## Tuning the mean nearest-neighbour distance of BaTiO3 (Amm2) by pressure

This study addressed the pressure required for a mean nearest-neighbour distance of 2.078 Å in BaTiO3 (Amm2), within 0.001 Å. The mean nearest-neighbour distance was calculated with MACE-MPA-0 using MACE 0.3.16. Only the settings 0, 2.5, 5 and 10 GPa were available for the calculations.

The starting point was 0 GPa, with a result of 2.070 Å. An extreme setting was used first, and its result was too low. This left settings on one side only. Of these, 5 GPa was calculated next, with a result of 2.078 Å. This value fell within the tolerance, so the search was concluded after two runs.